# Ni3IrSi2Ge2 (Pm): setting the density by biaxial strain in the (001) plane

The question is which biaxial strain in the (001) plane brings the density of Ni3IrSi2Ge2 (Pm) to 8.53 g/cm³, within 0.01 g/cm³. Calculations with PBE in GPAW answer it. The set of possible settings is limited to 0, +1, +2 and +3 %.

First setting: 0 %. Result: 8.69 g/cm³.

The value so far is too high. It is known that stretching a crystal usually lowers its density. This points to +1 %. The run there gave 8.60 g/cm³.

A straight line through the last two runs reaches the target near +1.8 %. The nearest available setting is +2 %. It gives 8.53 g/cm³.

The result lies within the tolerance. No further runs are needed.